Search over thickness of a film with (110) faces for FeCo (CsCl type). Goal: density of states near the Fermi level 0.681 states/eV per atom ± 0.005 states/eV per atom. Each run uses PBEsol in Quantum ESPRESSO 7.5. Runs are available only at 6, 8, 9.9 and 11.9 Å.

First run, at 9.9 Å: 0.638 states/eV per atom.

The value is too low, and one run does not show the direction. A second run at 8 Å gives 0.682 states/eV per atom. This is within tolerance. The search ends.